Target: a formation energy of -0.6916 eV/atom ± 0.0800 eV/atom, sought among 8 crystals that contain zirconium. Each candidate is a separate PBEsol calculation in VASP 6.6.1.

The candidates and their volumes per atom, as obtained in earlier calculations, are as follows:

| candidate | structure | volume per atom (Å³) |
|---|---|---|
| Zr3Hf2Ti3N8 | P2/m | 10.8 |
| ZrCuSiAs | P4/nmm | 15.8 |
| ZrTi3Si4 | Pmmm | 15.0 |
| ZrPd2Si2 | I4/mmm | 15.6 |
| ZrHfTi2N4 | Cm | 10.5 |
| ZrHfGe2O8 | I-4 | 10.3 |
| ZrWO5 | Pm | 13.7 |
| ZrPt7Si5Ge3 | Pm | 15.7 |

Among crystals that contain zirconium, a larger volume per atom has mostly gone with a higher formation energy in earlier results. The search used this as a guide. First candidate: ZrHfTi2N4, -1.9273 eV/atom. With the result too low, the next choice is ZrWO5, which has a larger volume per atom (13.7 Å³). The calculation gives -2.6677 eV/atom. Contrary to the rule of thumb, ZrWO5 ended up further from the target. Evidently volume per atom is not all that counts. The search goes on. As the result falls short of the target, the next candidate has a larger volume per atom. ZrCuSiAs (15.8 Å³) yields -0.6908 eV/atom. This crystal meets the target within the tolerance, and the search finished after three runs.